Among 8 crystals that contain oxygen, one with an effective hole mass of 2.0 mₑ is sought. The tolerance is 0.1 mₑ. Candidates are calculated one after the other with PBEsol+U in Quantum ESPRESSO 7.5. The geometries were not relaxed in these runs. They had been relaxed with PBEsol before.

The table below shows the minimum direct gap for each candidate. These values come from earlier calculations.

```
candidate   structure  minimum direct gap (eV)
TiSnO3           P4mm                      2.3
Mg4TiSiO8       F-43m                      4.9
Sr2TiO4        I4/mmm                      2.4
HfTiPb2O6        Imm2                      2.8
Na3Co3GeO8       P2/m                      2.5
MgTiO3            R3m                      3.2
ZnO          wurtzite                      1.2
CuPb2BrO2        R-3m                      2.1
```

Among crystals that contain oxygen, a larger minimum direct gap mostly goes with a larger effective hole mass. Earlier results show this. The choice of candidate follows from it. The search starts with CuPb2BrO2. The result is 1.0 mₑ. Too low. The next pick is MgTiO3, whose minimum direct gap is larger, at 3.2 eV. The result is 1.5 mₑ. This lies below the target. The search moves to a larger minimum direct gap. The candidate is Mg4TiSiO8 (4.9 eV), and it gives 2.2 mₑ. The search ends without a match. The results so far and the search rule put the wanted minimum direct gap between 3.2 eV and 4.9 eV. No untried candidate falls in that range. The closest result came from Mg4TiSiO8, at 2.2 mₑ. The search took three runs.